Among 10 crystals of space group Immm, the question is which has a density of 12.1 g/cm³, within 0.2 g/cm³. To answer it, candidates are calculated in turn with PBE in the unnamed plane-wave code.

Each candidate's mean atomic mass is known from the start and appears in the following table.

```
candidate  mean atomic mass (u)
Rh                        102.9
Cr2MoGe6                   70.6
ScGa2N3                    37.7
Na4BI                      38.3
ZrNb2B4                    45.8
VAl3F                      30.2
P                          31.0
GeSn3O8                    46.4
Si4N                       25.3
Ti3SnO8                    32.5
```

For crystals of space group Immm, previous results suggest a simple guide: where the mean atomic mass is higher, the density is mostly higher as well. The candidates are picked with this in mind. The search starts with ScGa2N3, which gives 6.0 g/cm³. Since the result lies below the target, we turn to a crystal with a higher mean atomic mass. This is Cr2MoGe6, at 70.6 u, and it gives 8.1 g/cm³. That is too low, so the next candidate has a higher mean atomic mass: Rh, with 102.9 u. It gives 12.2 g/cm³. This crystal meets the target of 12.1 g/cm³, and the search stops after three runs.